The question is which pressure brings the lattice parameter a of MgCu3O4 (P-43m) to 4.52 Å within 0.01 Å. It is answered by runs with PBE in Quantum ESPRESSO. The available settings are limited to 0, 4, 8, 12 and 16 GPa.

The search begins at 0 GPa, which gives 4.56 Å.

So far the value is too high. It is known that pressure usually shortens the lattice parameters. This points to 4 GPa as the next setting. The result is 4.52 Å. This lies within the tolerance. The search ends after two runs.